## Selecting films with (10-10) faces by their net spin moment per atom

We sought the crystal among 12 films with (10-10) faces whose net spin moment per atom is 1.410 μB, within 0.060 μB. The net spin moment per atom was calculated for one candidate at a time with PBEsol in GPAW 26.7.0.

The mean nearest-neighbour distance of each candidate is known from earlier calculations and is listed below.

```
candidate,crystal structure,film,mean nearest-neighbour distance (Å)
MnNiTe2(10-10),P-3m1,10.4 Å,2.601
FeSe(10-10),NiAs type,9.7 Å,2.444
FeCo(10-10),R-3m,4.3 Å,2.354
FePd(10-10),NiAs type,4.6 Å,2.511
CrFeTe2(10-10),P-3m1,3.5 Å,2.628
Ta4V2C3(10-10),–,"8 Å, V at the surface",2.098
AlCo(10-10),R-3m,6.2 Å,2.405
MnBi(10-10),NiAs type,14.6 Å,2.776
MnZnSe2(10-10),P-3m1,9.8 Å,2.604
Fe3TeSe2(10-10),–,"10 Å, Te at the surface",2.473
Ga2Fe5Ge3(10-10),–,"7 Å, Ga at the surface",2.374
FeGe(10-10),P6/mmm,9.9 Å,2.409
```

The search is guided by a trend seen in earlier results for films with (10-10) faces. In these, a larger mean nearest-neighbour distance is mostly accompanied by a larger net spin moment per atom.

We started with FeGe(10-10), which gave 0.799 μB. The value was too low. The next candidate, MnNiTe2(10-10), has a larger mean nearest-neighbour distance of 2.601 Å, and it gave 0.828 μB. With the result below the target, we turned to CrFeTe2(10-10), whose mean nearest-neighbour distance of 2.628 Å is larger. It yielded 1.443 μB. It is therefore the crystal that was looked for. The search required three runs.